The effective electron mass of crystals that contain gallium: selection of a crystal with the wanted value

From 9 crystals that contain gallium, a crystal with an effective electron mass of 0.15 mₑ, within 0.01 mₑ, is to be found. Candidates are calculated singly with AM05 in SIESTA 5.4.2.

Values of minimum direct gap already calculated for the candidates are collected in the following table.

| candidate | structure | minimum direct gap (eV) |
|---|---|---|
| Al2GaInP4 | R3m | 1.32 |
| Al2GaBN4 | I-42m | 2.99 |
| Ga3In5Se8 | C2 | 0.80 |
| Al6GaAs6N | Cm | 0.61 |
| Sc2GaInS6 | P-3m1 | 0.49 |
| AlGa3SbAs3 | Cm | 0.35 |
| GaInCu2O4 | P-3m1 | 0.89 |
| AlGaIn2N4 | I-4 | 1.07 |
| Ga3In5S8 | C2 | 0.98 |

Among crystals that contain gallium, a larger minimum direct gap has mostly been found together with a larger effective electron mass in earlier calculations, and the search is guided accordingly.

GaInCu2O4 is calculated first, giving 0.43 mₑ.

Too high. A smaller minimum direct gap is chosen next, that of AlGa3SbAs3 (0.35 eV), which yields 0.04 mₑ.

A straight line through the last two points meets the target at a minimum direct gap of about 0.50 eV. The nearest remaining crystal is Sc2GaInS6 (0.49 eV), which gives 0.14 mₑ.

The search ends with Sc2GaInS6, whose value of 0.14 mₑ meets the target of 0.15 mₑ after three runs.